### Crystals with the cubic perovskite structure that contain bromine: locating a target bulk modulus

Calculations with PET-OMat-S in UPET, done one candidate at a time, are used to find which of 8 crystals with the cubic perovskite structure that contain bromine has a bulk modulus of 22.17 GPa within 0.30 GPa. Below, the mean nearest-neighbour distance of each candidate is given as found in earlier calculations.

```
candidate  mean nearest-neighbour distance (Å)
CsSnBr3                                   3.20
CsCdBr3                                   3.04
CsPbBr3                                   3.25
RbGeBr3                                   3.02
RbPbBr3                                   3.24
RbCdBr3                                   3.02
RbSnBr3                                   3.18
RbHgBr3                                   3.06
```

Among crystals with the cubic perovskite structure that contain bromine, a larger mean nearest-neighbour distance has mostly gone with a lower bulk modulus in earlier results, and the search uses this to choose.

The search opens with RbCdBr3, whose bulk modulus comes out as 24.98 GPa. Too high a value calls for a larger mean nearest-neighbour distance. The candidate RbHgBr3, with 3.06 Å, is calculated next and gives 22.16 GPa. Here the crystal that was looked for is found, and no further candidates are needed.